# A search over the pressure for a given lattice parameter a of Al2B3P2N3 (Cm)

Using r2SCAN in the unnamed plane-wave code, we searched for the pressure at which the lattice parameter a of Al2B3P2N3 (Cm) equalled 9.58 Å within 0.01 Å. The available settings were 0, 5, 10, 15 and 20 GPa, and no calculations were made between or beyond them.

We began at 0 GPa and obtained 9.78 Å. At this stage the value was too high. It is known that pressure usually shortens the lattice parameters. The search therefore continued with 10 GPa, and the result was 9.61 Å. The last step went the right way but not far enough, so the next run was made further on, at 15 GPa. It gave 9.54 Å. The settings 10 GPa and 15 GPa were neighbours, and the target of 9.58 Å lay between their results. Neither result fell within the tolerance, so the search ended without a match. The closer of the two was 10 GPa, with 9.61 Å. A straight line between the two results reached the target at about 12.1 GPa.